### Screening crystals of three elements for a target density

Sought among 16 crystals of three elements: a density of 2.2 g/cm³, within 0.2 g/cm³. Candidates are calculated one at a time with PBE in VASP. The candidates with their known mean atomic mass:

```
candidate     structure  mean atomic mass (u)
Si3GeO8              P3                  23.7
Sn2CO2            I-4m2                  56.3
Li2SnF6           P-31m                  27.4
SiGe2Sn            Pmm2                  73.0
GeSnS2               Cm                  63.9
MgZn6O7              Cm                  37.8
Ta2VO6             Cmmm                  56.5
HfTi3O8            C2/m                  37.5
Fe5Co4Pt         P4/mmm                  71.0
KNaO       half-Heusler                  26.0
GaIn3N4              Cm                  58.8
Zr2SeO3            Pmm2                  51.6
TiCrC2           P4/mmm                  31.0
MnFeTe2           P-3m1                  91.5
Zr5C2N3            C2/m                  52.2
LaYCl6              P-6                  55.1
```

The search is guided by earlier results for crystals of three elements: where the mean atomic mass is higher, the density is mostly higher as well.

Zr5C2N3 first. Its density comes out as 6.9 g/cm³. The value is above the target, so the next candidate has a lower mean atomic mass. This is Si3GeO8 (23.7 u), which gives 2.4 g/cm³. Close enough to 2.2 g/cm³, so this is the crystal sought.